For HC2 (P2_1/c) we are looking for the pressure that gives a minimum direct gap of 2.36 eV, with a tolerance of 0.02 eV. The calculations use vdW-DF-cx in Quantum ESPRESSO. The crystal structures were relaxed beforehand with HSE06+D3, and these calculations start from those structures. The settings we can run are 0, 2, 4 and 6 GPa, and those are the only ones available to us.

The first run is at 6 GPa, and it gives 2.28 eV.

Starting at the edge of the available settings gave a value below what we want. Nothing lies past that edge, so the search can only continue inward, with 4 GPa. That run gives 2.35 eV.

Close enough, so no further runs are needed.